Strain along [001] under uniaxial stress required for a target Poisson's ratio in Na2Te (antifluorite)

This record addresses the following question: at which strain along [001] under uniaxial stress does the Poisson's ratio of Na2Te (antifluorite) reach 0.2713, within 0.0006? The answer is determined by calculations with PBEsol in Quantum ESPRESSO. Calculations are available only at the following settings: -3, -2, -1 and 0 %.

At 0 %, the initial calculation yields 0.2632.

A value that is too low at the outermost setting leaves only one direction open. This was the outcome of the first run, and the search continued with -2 %, which gave 0.2693.

From the last two points, a linear estimate puts the target at roughly -2.7 %. The nearest setting is -3 %, where the result is 0.2725.

Between the adjacent settings -3 % and -2 % the result passes 0.2713, but neither setting gives a value within the tolerance. The best available is -3 %, which gives 0.2725. Interpolating linearly between the two suggests that the target would be reached near -2.6 %.